# A crystal with the wanted shear modulus among crystals that contain platinum

Question: which of 10 crystals that contain platinum has a shear modulus of 30.98 GPa, within 1.00 GPa? The shear modulus is calculated for one candidate at a time, with SevenNet-0 in SevenNet 0.13.0. The table below gives the volume per atom of the candidates as found in earlier calculations.

```
candidate,structure,volume per atom (Å³)
Co3Ni3Pt2,Pm,12.373
Hf2NiPtGe2,R3m,18.154
Ni3Pd2Pt3,P4mm,13.916
MnFeCoPt,Pmmm,12.439
CoNi2PtSi8,Cm,13.896
AgPt2Ru,P3m1,15.732
Fe2Ni2AuPt3,Pmm2,13.771
Ni2PdPt,Pmm2,13.245
Fe2Ni5Pt,Pmmm,11.631
MnCoNiPt,Pmmm,12.486
```

Among crystals that contain platinum, a larger volume per atom mostly goes with a lower shear modulus, according to earlier results. The choice follows this.

The first calculation, for Ni2PdPt, gives 47.61 GPa.

Since the value is too high, a crystal with a larger volume per atom is chosen next. This is AgPt2Ru, with 15.732 Å³, and it gives 36.68 GPa.

The result is above target. Next comes Hf2NiPtGe2, whose volume per atom is larger at 18.154 Å³, and it gives 30.35 GPa.

That matches. Search done after three runs.